Search among crystals of space group P-4m2 for a target volume per atom

Among 16 crystals of space group P-4m2, a volume per atom of 20.74 Å³, within 0.60 Å³, is sought. Each candidate is calculated in turn with PW91 in GPAW 26.7.0.

The mean atomic mass of each candidate is already known:

```
candidate	mean atomic mass (u)
Zr3HfS8	59.05
Si2GeC	35.20
Zn2SeS	60.45
Al2AsP	39.96
Si3Ge	39.22
GaAlSb2	85.06
AlInAs2	72.91
In2SbN	91.35
AlInP2	50.94
Mg2SnP2	45.85
Hf2Ni2SiPb	118.28
Cd2SeS	83.96
Cd2TeSe	107.85
GaBP2	35.62
ZnCdTe2	108.25
Si3Sn	50.74
```

Among crystals of space group P-4m2, those with a higher mean atomic mass have mostly had a larger volume per atom in earlier results, and the search uses this. For AlInAs2, the first candidate, the volume per atom is 26.21 Å³. Too high. Next is a crystal with a lower mean atomic mass: Al2AsP, at 39.96 u. It gives 22.13 Å³. This is too high, so the next candidate has a lower mean atomic mass: Si2GeC, with 35.20 u. It gives 15.41 Å³. The value lies below the target, so Si3Ge is chosen for its higher mean atomic mass, 39.22 u. It yields 21.22 Å³. This meets the target within the tolerance, so the search ends here with this crystal.